# Control of the uniaxial stress of C (R-3m) by the strain along [11-20] under uniaxial stress

At which strain along [11-20] under uniaxial stress does the uniaxial stress of C (R-3m) reach 4.688 GPa, within 1.000 GPa? LDA calculations in SIESTA answer this. Calculations are available only at the following settings: -1, -0.5, +0.5 and +1 %.

Starting at +1 %, the value comes out as 10.060 GPa. It is known that more stretching needs more tensile stress. As the value is too high, the search moves to -0.5 % and obtains -5.207 GPa. The last two runs, joined by a straight line, meet the target at about +0.47 %. The run at +0.5 %, the nearest available, gives 5.095 GPa. With this value inside the tolerance, the search is complete after three runs.